## Finding the pressure that gives HfAl (Cmcm) a chosen change in volume per atom

Our task concerns HfAl (Cmcm). We look for the pressure at which its change in volume per atom is -6.72 %, within 0.40 %. The calculations use r2SCAN and run in VASP. Keep in mind that only a few settings are available. They are 5, 10, 15 and 20 GPa.

At 20 GPa, the first calculation yields -11.74 %. A result that is too low at the outermost setting leaves only one direction open. The subsequent run therefore used 15 GPa, for which the value was -9.38 %. Let us use a straight line through the last two results. It suggests about 9.4 GPa. The closest setting we can run is 10 GPa. The result there is -6.71 %. We have hit the target within the tolerance. The search is over.

The table below lists every run described above, in the order in which it was made.

```
pressure (GPa)  change in volume (%)
20                            -11.74
15                             -9.38
10                             -6.71
```